Minimum direct gap of In5AsP4 (I-4) as a function of pressure

The pressure is sought at which the minimum direct gap of In5AsP4 (I-4) comes to 0.877 eV, to within 0.020 eV. Runs use r2SCAN+rVV10 with VASP. All crystal structures are those relaxed with PBE before the present runs. Calculations are available only at 0, 2, 4 and 6 GPa.

A first calculation at 0 GPa yields 0.681 eV.

A value below the target at the end of the range leaves only one direction open. The run with 2 GPa comes next and gives 0.864 eV. This is within the tolerance of the target, and the search ends after two runs.